# Finding the biaxial strain in the (0001) plane that gives ZrTa6C7 (R-3m) a chosen in-plane stress

At which biaxial strain in the (0001) plane does the in-plane stress of ZrTa6C7 (R-3m) come to 8.14 GPa, within 0.80 GPa? This is answered with PET-OMat-S in UPET 0.3.1. Runs are available only at -1.5, -0.75, +0.75 and +1.5 %.

A first run is made at -0.75 %. The result is -4.08 GPa.

The next run uses +1.5 % and gives 7.71 GPa. This choice follows from the last result, which was too low, and from the fact that more stretching needs more tensile stress. With this, the target is reached. Two runs were needed in total.